We look for a crystal among 8 crystals of space group Cmme that contain silicon with a density of 7.231 g/cm³. A result within 0.200 g/cm³ counts. Each candidate is calculated on its own with PBEsol in VASP. The table below gives the known mean atomic mass of every candidate.

```
candidate	mean atomic mass (u)
HfCoIrSi2	97.16
HfCoPdSi2	80.00
Ti3TaZn2Si2	63.94
HfCoPtSi2	97.73
TaCoIrSi2	97.65
HfCoNiSi2	70.46
NbMoSi4	50.20
ZrMoSi4	49.92
```

The choice was guided by earlier results for crystals of space group Cmme that contain silicon. In that group, those with a higher mean atomic mass mostly have a higher density.

The first candidate is TaCoIrSi2. Its density comes out as 11.901 g/cm³.

The value is too high, so the next crystal needs a lower mean atomic mass. We try NbMoSi4 (50.20 u) and get 5.995 g/cm³.

From the last two results, a straight line suggests a mean atomic mass near 60.13 u. We take Ti3TaZn2Si2, whose mean atomic mass is 63.94 u. The result is 7.282 g/cm³.

The target is met by Ti3TaZn2Si2, at 7.282 g/cm³. In total we made three runs.